### Which of the crystals of space group C2/m that contain palladium meets a target shear modulus

The task is to find which of 8 crystals of space group C2/m that contain palladium has a shear modulus of 61.5 GPa, to within 2.0 GPa. Calculations with PET-OMat-S in UPET give the shear modulus of one candidate at a time. The following table reports the mean nearest-neighbour distance of each candidate as known from earlier calculations.

```json
[
  {"candidate": "Na4NiPdAs4", "mean nearest-neighbour distance (Å)": 2.6763},
  {"candidate": "Na4PdPtAs4", "mean nearest-neighbour distance (Å)": 2.7444},
  {"candidate": "K4NiPdAs4", "mean nearest-neighbour distance (Å)": 2.7875},
  {"candidate": "Ni7Pd", "mean nearest-neighbour distance (Å)": 2.4812},
  {"candidate": "LiFePd2O4", "mean nearest-neighbour distance (Å)": 1.9357},
  {"candidate": "NaLiPd6", "mean nearest-neighbour distance (Å)": 2.7347},
  {"candidate": "Li4NiPdAs4", "mean nearest-neighbour distance (Å)": 2.5479},
  {"candidate": "Fe3Ni2Pd", "mean nearest-neighbour distance (Å)": 2.4895}
]
```

Earlier results for crystals of space group C2/m that contain palladium show that those with a larger mean nearest-neighbour distance mostly have a lower shear modulus, and this guides the choice of the next candidate.

1. The first candidate is K4NiPdAs4, and its shear modulus is 10.9 GPa.
2. The result falls short of the target. We turn to a crystal with a smaller mean nearest-neighbour distance, Ni7Pd with 2.4812 Å, and obtain 84.8 GPa.
3. From the last two results, a linear estimate places the target at a mean nearest-neighbour distance of about 2.5778 Å. We choose Li4NiPdAs4, whose mean nearest-neighbour distance of 2.5479 Å is nearest, and obtain 21.2 GPa.
4. A linear estimate calls for a mean nearest-neighbour distance of about 2.5056 Å. The nearest candidate still untried is Fe3Ni2Pd, at 2.4895 Å, and its result is 61.2 GPa.

This crystal is the one the search looks for, so the search ends.